Screening crystals that contain magnesium by their minimum direct gap

Here 15 crystals that contain magnesium are checked one at a time for a minimum direct gap of 2.71 eV, to within 0.20 eV, using r2SCAN in the unnamed code.

We have the volume per atom for all candidates from earlier calculations. They are listed here.

| candidate | structure | volume per atom (Å³) |
|---|---|---|
| MgNb2O6 | C2/m | 12.4 |
| YMgGaSnN4 | Pm | 14.2 |
| MgCd2TeO6 | Fm-3m | 11.7 |
| MgCdHgSe3 | P3m1 | 28.2 |
| MgGeO3 | R-3 | 9.7 |
| MgO | rock salt | 9.3 |
| MgPb2SeS2 | P-3m1 | 24.5 |
| MgZn2S3 | P3m1 | 20.6 |
| Mg2PbTe2Se | Cm | 34.3 |
| Mg8SiGe2Sn | I4/mmm | 22.5 |
| Mg5CdS6 | C2/m | 18.1 |
| MgZn3Cd2Se6 | P31m | 25.3 |
| MgH2SO5 | C2/c | 9.9 |
| Mg2Cd2Te3Se | C2 | 32.6 |
| Mg2AlAgS4 | I-42m | 22.0 |

Among crystals that contain magnesium, a larger volume per atom has mostly gone with a smaller minimum direct gap in earlier results. That guides the choice here.

First up is MgCdHgSe3, with a minimum direct gap of 0.66 eV.

That is below the target. A crystal with a smaller volume per atom should help, so MgZn2S3 (20.6 Å³) is next, giving 2.90 eV.

This crystal meets the target, and we stop.